Among 11 films with (11-20) faces that contain phosphorus, one was sought with an electron affinity of 4.33 eV, within 0.07 eV. The PBE calculations, run in GPAW, took one candidate at a time.

Below are the candidates together with their band gap, as found in earlier calculations.

\begin{tabular}{lrrr}
\hline
candidate & crystal structure & film & band gap (eV) \\
\hline
In3Sb2P(11-20) & P3m1 & 6.8 Å & 0.5 \\
AlGa2AsP2(11-20) & P3m1 & 7.8 Å & 1.3 \\
Li3LaSbP(11-20) & P3m1 & 8.9 Å & 0.9 \\
Al2AsP(11-20) & R3m & 7.9 Å & 1.3 \\
In4SbAsP2(11-20) & – & 9 Å, As at the surface & 0.8 \\
Al3AsP2(11-20) & P3m1 & 9.9 Å & 0.9 \\
AlB2AsP2(11-20) & P3m1 & 7.0 Å & 0.6 \\
BaAl2P2(11-20) & P6\_3/mmc & 4.0 Å & 0.9 \\
AlGaInP3(11-20) & P3m1 & 6.0 Å & 0.7 \\
ZnSiAsP(11-20) & R3m & 7.8 Å & 0.1 \\
InBSbP(11-20) & P3m1 & 7.9 Å & 0.8 \\
\hline
\end{tabular}

This rule held for films with (11-20) faces that contain phosphorus in earlier results: those with a larger band gap mostly had a smaller electron affinity. It shaped the order of the search.

The search began with ZnSiAsP(11-20), which gave 4.81 eV.

With the result too high, the next pick was In3Sb2P(11-20), whose band gap was larger at 0.5 eV. It gave 4.32 eV.

That was close enough to 4.33 eV, so this crystal was the one the search had been looking for. It took two runs.